# Determination of the biaxial strain in its plane at which Mo2SeS3 (single layer) reaches a specified effective electron mass

At which biaxial strain in its plane does the effective electron mass of Mo2SeS3 (single layer) come to 0.450 mₑ, to within 0.004 mₑ? Calculations with PBE in GPAW are used to answer this. Calculations are available only at the following settings: -0.8, 0, +0.8 and +1.6 %.

At −0.8 %, the initial calculation yields 0.539 mₑ. At the extreme setting used first, the value was too high. This leaves only the settings on one side to be tried. The run at 0 % gives 0.487 mₑ. The straight line defined by the last two runs meets the target at approximately +0.57 %. The next run is therefore made at +0.8 %, the nearest available setting, giving 0.459 mₑ. The change went the right way but fell short of the target. The setting is therefore moved further, to +1.6 %, where the result is 0.439 mₑ. The target of 0.450 mₑ is not reached within the tolerance at any available setting. It falls between the values obtained at +0.8 % and +1.6 %, which are neighbours in the list of settings. The setting +0.8 % gives the nearest value, 0.459 mₑ, and linear interpolation suggests about +1.16 % for the target.

A complete list of the runs, arranged in the order in which they were made, is given in the table below.

| strain (%) | electron mass (mₑ) |
|---|---|
| −0.8 | 0.539 |
| 0 | 0.487 |
| 0.8 | 0.459 |
| 1.6 | 0.439 |